We ask at which pressure the volume per atom of ZrHf2Pb3O9 (P4/mmm) reaches 13.569 Å³, within 0.030 Å³. LDA calculations in SIESTA answer this. Calculations are available only at 0, 2.5, 5 and 10 GPa.

Run one uses 5 GPa and gives 13.401 Å³. The value so far is too low. Since pressure lowers the volume per atom, the next run uses 0 GPa. It gives 13.738 Å³.

A linear estimate from the last two runs gives about 2.5 GPa. We run at 2.5 GPa, the closest setting, and obtain 13.564 Å³. The result lies within the tolerance. The search ends after three runs.

A full list of the runs, in order, is given below.

| pressure (GPa) | volume per atom (Å³) |
|---|---|
| 5 | 13.401 |
| 0 | 13.738 |
| 2.5 | 13.564 |